This search concerns ScGaIn4N6 (P3m1) and its volume per atom. The target is 14.38 Å³, with a tolerance of 0.01 Å³. The setting to vary is the biaxial strain in the (0001) plane, and the runs use LDA in VASP 6.6.1. We can run calculations at the following settings only: 0, +0.5, +1 and +1.5 %.

At 0 %, the first run gives 14.22 Å³. The current value is too low. From physics, stretching a crystal usually gives it more volume. The search therefore moves to +1 %. This run gives 14.37 Å³. The result falls inside the tolerance. The search is complete.